Calculations with PBEsol in the unnamed plane-wave code are used to find out at which biaxial strain in the (001) plane the density of Ca3SiSe (Imma) equals 2.58 g/cm³, within 0.01 g/cm³. Only the following settings are available for runs: -3, -2, -1 and 0 %.

The run at 0 % comes first and gives 2.53 g/cm³. At this stage the value is too low. Physics helps with the next step: stretching a crystal usually lowers its density. We therefore choose -2 %, which gives 2.58 g/cm³. The result at -2 %, 2.58 g/cm³, is close enough to 2.58 g/cm³, and we stop after two runs.